## Identifying, among crystals of four elements, a crystal with a given effective electron mass

Among 13 crystals of four elements, a crystal with an effective electron mass of 0.65 mₑ, within 0.03 mₑ, was sought by calculating the effective electron mass of one candidate after another with PBEsol in SIESTA 5.4.2. The table below lists the candidates together with their band gap, taken from earlier calculations.

| candidate | structure | band gap (eV) |
|---|---|---|
| Ba3Hf2SnO9 | P-3m1 | 4.3 |
| Ga2In3As2P3 | Cm | 0.4 |
| Ca2TaAlO6 | P4/mmm | 1.6 |
| ZnAl2GeO6 | I4/m | 0.6 |
| Hf2TiSnO8 | Immm | 1.7 |
| SrLa2SnO6 | P2_1/c | 1.5 |
| Zn4HgSeS4 | R3m | 1.0 |
| Zn3CdSe2S2 | P3m1 | 1.5 |
| ScNbCo2Bi2 | R3m | 0.9 |
| MgZrAl4N6 | Cm | 3.3 |
| Al5InSb4As2 | P3m1 | 0.3 |
| LuYAl2O6 | P4/mmm | 2.9 |
| LuYSi2O7 | C2 | 4.7 |

Earlier results for crystals of four elements show that those with a larger band gap mostly have a larger effective electron mass, and this trend guided the choice.

For Zn4HgSeS4, the first crystal calculated, the effective electron mass is 0.13 mₑ.

The value being too low, the search turns to LuYAl2O6, which has a larger band gap (2.9 eV). Its calculated value is 0.44 mₑ.

From the last two results, a linear estimate points to a band gap of about 4.2 eV. Among the crystals not yet calculated, Ba3Hf2SnO9 lies nearest, at 4.3 eV, and gives 0.67 mₑ.

This crystal is therefore the one that was sought, and the search ended there.